**Screening of crystals of space group P3m1 that contain arsenic for a chosen volume per atom**

Among 12 crystals of space group P3m1 that contain arsenic, we search for one with a volume per atom of 27.224 Å³ within 0.600 Å³. Candidates are computed one by one using MACE-MPA-0 in MACE. Each candidate's mean atomic mass, available beforehand, is tabulated below.

```json
[
  {"candidate": "AlIn3As4", "mean atomic mass (u)": 83.9},
  {"candidate": "AlBAsN", "mean atomic mass (u)": 31.7},
  {"candidate": "GaIn3As2N2", "mean atomic mass (u)": 74.0},
  {"candidate": "In2BAsP2", "mean atomic mass (u)": 62.9},
  {"candidate": "AlB2As2P", "mean atomic mass (u)": 38.2},
  {"candidate": "B6As3P2N", "mean atomic mass (u)": 30.5},
  {"candidate": "Ga3As2N", "mean atomic mass (u)": 62.2},
  {"candidate": "AlIn2As3", "mean atomic mass (u)": 80.2},
  {"candidate": "Cd2AsCl", "mean atomic mass (u)": 83.8},
  {"candidate": "Al3Ga3AsP5", "mean atomic mass (u)": 43.3},
  {"candidate": "TiMnBiAs", "mean atomic mass (u)": 96.7},
  {"candidate": "Al3AsPN", "mean atomic mass (u)": 33.5}
]
```

Guided by earlier results for crystals of space group P3m1 that contain arsenic, in which a higher mean atomic mass mostly accompanies a larger volume per atom, the search picks candidates accordingly.

1. First in line is Cd2AsCl, with a volume per atom of 31.899 Å³.
2. Next is In2BAsP2, whose mean atomic mass of 62.9 u is lower. Its result is 22.477 Å³.
3. A straight line through the last two results puts the target at a mean atomic mass of about 73.4 u. Closest among those left is GaIn3As2N2 (74.0 u), which gives 20.808 Å³.
4. The result for GaIn3As2N2 moved away from the target, against the rule of thumb, so mean atomic mass is not the only factor. The search continues. Next is AlIn2As3, whose mean atomic mass of 80.2 u is higher. Its result is 27.405 Å³.

This identifies the crystal sought, which concludes the search.